Which volume per atom brings the pressure of GaF (CsCl type) to -3.7 GPa, give or take 0.3 GPa? The answer comes from r2SCANh calculations in VASP. The data set covers 14.914, 15.231, 16.501 and 16.818 Å³ and no intermediate settings.

First, at 15.231 Å³: 0.7 GPa.
So far the result is too high, and a smaller volume means a higher pressure. This points to 16.501 Å³ as the next setting. It gives -3.0 GPa.
Drawing a straight line through the last two results puts the target near 16.74 Å³. The closest setting on offer, 16.818 Å³, gives -3.8 GPa.
That is within the tolerance. The setting sought is 16.818 Å³, with -3.8 GPa, found after three runs.